The aim of this search is to find which of 12 sheets that contain tin has an electron affinity of 5.198 eV, within 0.100 eV. The electron affinity is calculated with PBEsol in Quantum ESPRESSO 7.5 for one candidate at a time.

The following table collects the band gap of every candidate, taken from earlier calculations.

| candidate | band gap (eV) |
|---|---|
| Pt2SnTe2Se2S2 | 1.3 |
| Na2SnH6Se6 | 1.9 |
| Pt2SnSe4S2 | 1.7 |
| SnPHSe3 | 1.4 |
| Pt2SnTe4S2 | 1.1 |
| Na2SnH6O6 | 4.0 |
| Na2SnH6S6 | 2.7 |
| SnSiO3 | 3.7 |
| SnSe2 | 0.7 |
| ZrSnN2Cl2 | 1.3 |
| GeSnBi4Se8 | 0.4 |
| TiSnO3 | 2.2 |

Among sheets that contain tin, earlier results show that those with a larger band gap mostly have a smaller electron affinity. This trend guided the choice of candidates.

For Na2SnH6S6, the first candidate, the electron affinity is 2.967 eV. Since the result lies below the target, the next candidate should have a smaller band gap. This is SnSe2, with 0.7 eV, and its calculation gives 5.264 eV. This crystal is therefore the one that was sought, found after two runs.